Searching crystals that contain lead for a wanted volume per atom

Goal: a volume per atom of 23.429 Å³, within 0.500 Å³, among 11 crystals that contain lead. Method: PET-MAD-S 1.6 in UPET, applied to one candidate after another.

For each candidate, the mean atomic mass is already known:

| candidate | mean atomic mass (u) |
|---|---|
| Cd4Pb4SeS7 (Cm) | 98.9 |
| Ti6GaPb (P-6m2) | 70.5 |
| InPt5Pb (P4/mmm) | 185.3 |
| Ge11Pb (P3m1) | 83.8 |
| CdPb5Te6 (C2/m) | 159.5 |
| GePb2Se3 (P-3m1) | 120.7 |
| Li2MgPb (Heusler) | 61.3 |
| Pb2TeS (P3m1) | 143.5 |
| Pb6Te3Se2S (Cm) | 151.3 |
| Pb2BiPS6 (C2/m) | 84.7 |
| Hg3Pb2S5 (I-4m2) | 117.6 |

Among crystals that contain lead, a higher mean atomic mass mostly goes with a larger volume per atom. Earlier results show this. It guides which candidate to try next.

1. We start with Hg3Pb2S5. The result is 29.541 Å³.
2. Above the target, so we move to a lower mean atomic mass. Ti6GaPb (70.5 u) yields 17.523 Å³.
3. The linear estimate from the last two results is a mean atomic mass of about 93.6 u. Among the remaining candidates, Cd4Pb4SeS7 is nearest, with 98.9 u. The result is 29.055 Å³.
4. Linear estimate from the last two results: mean atomic mass about 85.0 u. Closest remaining candidate Pb2BiPS6 (84.7 u) gives 23.371 Å³.

This crystal is the one sought. The search took four runs.